Using GFN1-xTB in tblite 0.8.0, we look for the strain along [1-100] under uniaxial stress at which the density of TiVCN (R3m) equals 5.954 g/cm³ to within 0.005 g/cm³. Keep in mind that calculations are available only at -2, -1, 0, +1 and +2 %, so the answer has to be one of these settings.

The calculation at 0 % comes out at 5.928 g/cm³. So far the result is too low. Recall that stretching a crystal usually lowers its density. Following that, we try -1 % next and obtain 5.951 g/cm³. This is within the tolerance, so the search stops here.